Target: lattice parameter a of 11.35 Å (tolerance 0.10 Å). Candidates: 11 crystals of space group F-43m that contain tellurium. Method: SevenNet-l3i5, SevenNet 0.13.0, one candidate per run. The following table lists the known mean atomic mass of each candidate.

```
candidate   mean atomic mass (u)
MoTeBr                       101
BaLiLuTeO6                    54
V4AlTe8                       96
BaLiBiTeO6                    58
BaNaLaTeO6                    52
BaLiLaTeO6                    51
Nb4AlTe8                     109
BaLiScTeO6                    41
BaLaAgTeO6                    61
Ta4AlTe8                     136
BaLiPrTeO6                    51
```

The choice of the next candidate follows a trend seen in earlier results for crystals of space group F-43m that contain tellurium: a higher mean atomic mass mostly comes with a larger lattice parameter a.

1. First calculated: BaNaLaTeO6, with a lattice parameter a of 8.27 Å.
2. Since the value is below the target, Nb4AlTe8 is chosen for its higher mean atomic mass (109 u). Result: 11.28 Å.

This crystal is the one that was looked for.